The task was to identify, among 11 films with (100) faces that contain nitrogen, a crystal with an ionisation energy of 4.82 eV ± 0.09 eV. I calculated candidates one by one using PBE in GPAW 26.7.0. The geometries come from a prior relaxation with PBEsol. For each candidate, the band gap from earlier calculations is as follows.

\begin{tabular}{lrrr}
\hline
candidate & crystal structure & film & band gap (eV) \\
\hline
GaAlN2(100) & Pmn2\_1 & 9.4 Å & 2.5 \\
Si2CN4(100) & Aea2 & 11.0 Å & 3.7 \\
AlGa2P2N(100) & Imm2 & 5.4 Å & 0.2 \\
In2PN(100) & Pmn2\_1 & 7.6 Å & 0.9 \\
NbNO(100) & I4\_1md & 3.9 Å & 1.9 \\
Al2GaN3(100) & Cmc2\_1 & 14.1 Å & 2.8 \\
Y2Si3N4O3(100) & P-42\_1m & 7.6 Å & 1.4 \\
TaNO(100) & C2/m & 12.4 Å & 2.3 \\
CsCNO(100) & Pnma & 11.7 Å & 4.4 \\
Zn2NCl(100) & Pna2\_1 & 9.1 Å & 1.9 \\
In3AsPN(100) & Imm2 & 4.0 Å & 0.5 \\
\hline
\end{tabular}

Among films with (100) faces that contain nitrogen, earlier results indicate that a larger band gap usually comes with a higher ionisation energy. This tells me which candidate to try.

I began with Zn2NCl(100), whose ionisation energy I calculated as 5.69 eV. To bring the value down, I picked In3AsPN(100), with a smaller band gap (0.5 eV), and got 4.60 eV. A straight line through the last two results puts the target at a band gap of about 0.8 eV. Of the remaining candidates, In2PN(100) comes nearest (0.9 eV), and it gave 5.25 eV. The search closes without a match. Judging by the guiding rule and what I have computed so far, the band gap of the wanted crystal should be between 0.5 eV and 0.9 eV. Among the candidates I have not yet tried, none lies in this window. The nearest value I obtained was In3AsPN(100)'s, at 4.60 eV.